The share of S replaced by Se giving a density of 2.270 g/cm³ ± 0.040 g/cm³ for Na2S (antifluorite) is sought. Runs are made with PBEsol in Quantum ESPRESSO 7.5. The available settings are limited to 0, 25, 50, 75 and 100 %.

Run 1, at 100 %: 2.662 g/cm³.

50 % was chosen next, because the first run, made at one end of the range, had given a value that was too high and left settings on only one side. It gave 2.297 g/cm³. The value is within the tolerance, and the search was stopped here, after two runs.